The task was to determine the biaxial strain in the (001) plane that brings the strain normal to the plane of GdZn2AgPt2 (Imm2) to 1.29 % within 0.20 %. I used PBE in VASP 6.6.1 for this. Only the settings -2.4, -1.2, +1.2 and +2.4 % can be run, and no values in between.

The first run, at +1.2 %, gave -1.17 %. It is known that a crystal that is stretched in a plane usually gets thinner across it. As the value was too low, the next run used -2.4 %, and the result was 2.44 %. On a straight line through the two latest runs, the target falls at about -1.3 %. The run at -1.2 %, the closest available, gave 1.21 %. As this is within the tolerance, no further runs were needed. The search took three runs in total.